The question was which of 16 films with (10-11) faces has a surface energy of 0.32 J/m², within 0.08 J/m². The surface energy had to be calculated with PBEsol in VASP for one candidate at a time.

The following table gives the mean nearest-neighbour distance of the candidates, taken from earlier calculations.

```json
[
  {"candidate": "PdRh(10-11)", "crystal structure": "R-3m", "film": "9.3 Å", "mean nearest-neighbour distance (Å)": 2.6299},
  {"candidate": "AlCu4(10-11)", "crystal structure": "R-3m", "film": "9.0 Å", "mean nearest-neighbour distance (Å)": 2.4606},
  {"candidate": "NiCu4(10-11)", "crystal structure": "R-3m", "film": "6.5 Å", "mean nearest-neighbour distance (Å)": 2.4334},
  {"candidate": "La2O3(10-11)", "crystal structure": "P-3m1", "film": "8.9 Å", "mean nearest-neighbour distance (Å)": 2.2735},
  {"candidate": "Al4Cd(10-11)", "crystal structure": "R-3m", "film": "5.0 Å", "mean nearest-neighbour distance (Å)": 2.6330},
  {"candidate": "Ni(10-11)", "crystal structure": "hcp", "film": "5.6 Å", "mean nearest-neighbour distance (Å)": 2.4089},
  {"candidate": "CaZn2P2(10-11)", "crystal structure": "P-3m1", "film": "12.3 Å", "mean nearest-neighbour distance (Å)": 2.4629},
  {"candidate": "FeNi(10-11)", "crystal structure": "R-3m", "film": "8.5 Å", "mean nearest-neighbour distance (Å)": 2.4177},
  {"candidate": "NiTe2(10-11)", "crystal structure": "CdI2 type", "film": "11.1 Å", "mean nearest-neighbour distance (Å)": 2.5136},
  {"candidate": "CaSi2(10-11)", "crystal structure": "R-3m", "film": "6.5 Å", "mean nearest-neighbour distance (Å)": 2.5625},
  {"candidate": "Bi(10-11)", "crystal structure": "R-3m", "film": "7.4 Å", "mean nearest-neighbour distance (Å)": 3.0820},
  {"candidate": "Ti3O2(10-11)", "crystal structure": "R-3c", "film": "4.2 Å", "mean nearest-neighbour distance (Å)": 1.9566},
  {"candidate": "Sc2O3(10-11)", "crystal structure": "R-3c", "film": "8.8 Å", "mean nearest-neighbour distance (Å)": 1.9901},
  {"candidate": "Zr(10-11)", "crystal structure": "hcp", "film": "12.1 Å", "mean nearest-neighbour distance (Å)": 3.0564},
  {"candidate": "SrAl2Si2(10-11)", "crystal structure": "P-3m1", "film": "6.5 Å", "mean nearest-neighbour distance (Å)": 2.5816},
  {"candidate": "PtTe(10-11)", "crystal structure": "R-3m", "film": "10.1 Å", "mean nearest-neighbour distance (Å)": 2.5707}
]
```

In earlier results for films with (10-11) faces, the mean nearest-neighbour distances and surface energies mostly move in opposite directions, a larger mean nearest-neighbour distance going with a lower surface energy. I used this when choosing among the candidates. The first calculation, for NiCu4(10-11), gave 2.05 J/m². Since this exceeds the target, I turned to a crystal with a larger mean nearest-neighbour distance, namely Zr(10-11) (3.0564 Å), and obtained 1.73 J/m². The result being too high, the next candidate was Bi(10-11), which has a larger mean nearest-neighbour distance (3.0820 Å). It gave 0.32 J/m². This crystal is therefore the one sought, found after three runs.